**Finding the pressure that gives CdCN2 (R-3m) a target minimum optical phonon frequency**

We look for the pressure at which CdCN2 (R-3m) has a minimum optical phonon frequency of 192.47 cm⁻¹, within 3.00 cm⁻¹, and run PBEsol calculations in VASP to find it. Runs exist only at the following settings: 0, 5, 10 and 20 GPa.

Starting at 5 GPa, the calculation gives 219.72 cm⁻¹. Since the value is too high and one run gives no direction, the next run goes to 20 GPa. It returns 259.22 cm⁻¹.

A straight line through the last two runs reaches the target at about −5.3 GPa. The nearest available setting is 0 GPa, which gives 192.87 cm⁻¹. This lies within the tolerance, so the search stops.